For AlSb (zinc blende), find the biaxial strain in the (111) plane that gives a density of 3.919 g/cm³, within 0.010 g/cm³. Method RPBE, program Quantum ESPRESSO 7.5. Settings other than 0, +1.5, +3 and +4.5 % cannot be run.

Beginning at 0 %: 4.005 g/cm³. Because stretching a crystal usually lowers its density and the current value is too high, +1.5 % is tried next. It gives 3.915 g/cm³. This is within tolerance, and the search ends after two runs.